**Which of the crystals of space group P3m1 that contain nitrogen has the lattice parameter a we want**

Take 10 crystals of space group P3m1 that contain nitrogen. We're looking for a lattice parameter a of 3.355 Å, to within 0.030 Å. We compute one candidate at a time, with PBE+D3(BJ) in the unnamed code.

For each candidate we already know the mean atomic mass. Here it is:

<table>
<tr><th>candidate</th><th>mean atomic mass (u)</th></tr>
<tr><td>Ga2In2AsN3</td><td>60.8</td></tr>
<tr><td>B4PN3</td><td>14.5</td></tr>
<tr><td>Al4PN3</td><td>22.6</td></tr>
<tr><td>Ga2PN</td><td>46.1</td></tr>
<tr><td>ZrHfNbN3</td><td>67.4</td></tr>
<tr><td>Ga4PN3</td><td>44.0</td></tr>
<tr><td>Al2AsN</td><td>35.7</td></tr>
<tr><td>Sc3B5N8</td><td>18.8</td></tr>
<tr><td>ZrPbN2</td><td>81.6</td></tr>
<tr><td>TiPbN2</td><td>70.8</td></tr>
</table>

For crystals of space group P3m1 that contain nitrogen, a higher mean atomic mass mostly goes with a larger lattice parameter a. That is what earlier results show. So it guides our choice.

For Al4PN3, the lattice parameter a is 3.124 Å. That's our starting point. Below target. Next is Ga4PN3, whose mean atomic mass is higher, at 44.0 u. We get 3.210 Å. A linear estimate from the last two results says: mean atomic mass near 80.1 u. The nearest candidate left is ZrPbN2, with 81.6 u. Result: 3.519 Å. From the last two points, a straight line gives a mean atomic mass of roughly 61.6 u. Ga2In2AsN3 is closest among the rest, at 60.8 u. We get 3.243 Å. Draw a straight line through the last two results. Target at a mean atomic mass of about 69.2 u. So we take TiPbN2, whose mean atomic mass is 70.8 u. That gives 3.334 Å. That is within the tolerance of the target. So we have found it, after five runs.